For Si2GeC (P-4m2), the task is to find the biaxial strain in the (001) plane at which the mean nearest-neighbour distance equals 2.061 Å to within 0.002 Å. The runs below are PBE calculations done in VASP. The runs can only be made at the following settings: -2, -1, 0, +1 and +2 %.

The first run, at 0 %, gives 2.079 Å. At this point the value is too high. It is known that stretching a crystal usually moves its atoms apart, so the search moves to -1 %. The result there is 2.068 Å. A linear estimate from the last two runs puts the target near -1.6 %. The nearest setting we can use is -2 %. It gives 2.057 Å. Since -2 % and -1 % are neighbours and their results bracket 2.061 Å without either being close enough, no setting satisfies the tolerance. We report -2 % as the closest, with 2.057 Å, and note that linear interpolation gives about -1.6 % for the target.